At which biaxial strain in the (111) plane does the volume per atom of BaSrTi2O6 (Fm-3m) reach 12.277 Å³, within 0.030 Å³? We answer this with rigid-ion Morse calculations in LAMMPS. Only the settings -3, -2, -1 and 0 % are available for runs.

We start at 0 % and obtain 12.463 Å³. It is known that stretching a crystal usually gives it more volume. The value so far is too high, so the next run uses −2 %, with a result of 12.086 Å³. The linear estimate from the last two runs is about −1.0 %. We use the closest setting, −1 %, and get 12.273 Å³. The deviation from the target of 12.277 Å³ is within the tolerance, so no further runs are needed.

The following table summarizes every run in the order in which it was performed.

| strain (%) | volume per atom (Å³) |
|---|---|
| 0 | 12.463 |
| −2 | 12.086 |
| −1 | 12.273 |